### Search among crystals of space group P4/mmm for a target elastic constant C33

Which of 13 crystals of space group P4/mmm has an elastic constant C33 of 253.0 GPa, within 8.0 GPa? Candidates are calculated one by one, using SevenNet-0 in SevenNet 0.13.0. For each candidate, the volume per atom from previous calculations is tabulated below.

| candidate | volume per atom (Å³) |
|---|---|
| Sr3Ru2SnO9 | 13.087 |
| AlFeNi6 | 11.097 |
| BaSn2PbO6 | 14.377 |
| Mn2FePd9 | 15.092 |
| SnPbSO2 | 17.393 |
| SnPb3S4 | 26.556 |
| TaCo2Cu | 12.322 |
| Mn2FePt | 13.050 |
| Ba2RuSnO6 | 14.152 |
| Al5CoNi4 | 11.943 |
| La6MgInC2 | 29.115 |
| Ni2W3 | 13.987 |
| Sr2ScNbO6 | 13.780 |

For crystals of space group P4/mmm, previous results indicate that the elastic constant C33 is mostly lower where the volume per atom is larger. The choice of the next candidate follows this trend.

Starting with TaCo2Cu, the elastic constant C33 comes out at 308.3 GPa.

Being too high, this points towards a larger volume per atom. The candidate SnPbSO2, with a volume per atom of 17.393 Å³, gives 155.2 GPa.

The last two results, joined by a straight line, point to a volume per atom of about 14.154 Å³. Ba2RuSnO6, with 14.152 Å³, is the closest remaining candidate and gives 231.2 GPa.

The straight line through the two latest results meets the target at a volume per atom of about 13.222 Å³. Among the remaining crystals Sr3Ru2SnO9, with 13.087 Å³, is closest, and its result is 251.0 GPa.

This is the crystal sought, and the search ends after four runs.